Target: a density of 10.913 g/cm³ for WSiGe (Cm), within 0.008 g/cm³. Variable: strain along [100] under uniaxial stress. Method: SevenNet-l3i5 in SevenNet 0.13.0. Runs can be made only at -1.2, 0, +1.2 and +2.4 %. Settings in between cannot be run.

A first calculation at 0 % yields 10.862 g/cm³. Because stretching a crystal usually lowers its density and the current value is too low, the next setting to try is -1.2 %. This yields 10.917 g/cm³. The run at -1.2 % gives 10.917 g/cm³. This meets the target of 10.913 g/cm³. The search took two runs. By interpolation, the value would be exactly 10.913 g/cm³ at about -1.11 %.